## The minimum direct gap of crystals that contain niobium and the search for a match

The task is to find which of 9 crystals that contain niobium has a minimum direct gap of 1.3 eV, give or take 0.1 eV. Each candidate is calculated in turn with r2SCANh, using VASP. The atomic positions and cell shapes come from an earlier relaxation with r2SCAN, a different method from the one used for the values themselves.

The mean atomic mass of every candidate is already known and is listed in the table below.

```
candidate  structure  mean atomic mass (u)
KNbO3            R3m                  36.0
NbVO5             Cc                  32.0
Sc2TaNbO8         P2                  41.0
Sr2ScNbO6       I4/m                  40.9
Nb2Pd3Se8       Pbam                  87.4
AgNbO3           R-3                  49.8
Nb2Pd3Te8       Pbam                 117.4
TaNbN2            Pc                  75.5
Nb2Pd3S8        Pbam                  58.6
```

For crystals that contain niobium, earlier results suggest a useful rule: where the mean atomic mass is higher, the minimum direct gap is mostly smaller. This helps decide which candidate to try. For Sr2ScNbO6, tried first, the minimum direct gap is 4.4 eV. Too high, so we move to a higher mean atomic mass. The choice is Nb2Pd3Se8, whose mean atomic mass is 87.4 u, and its result is 1.2 eV. This is close enough to the target of 1.3 eV, so this crystal is the one the search was looking for, found after two runs.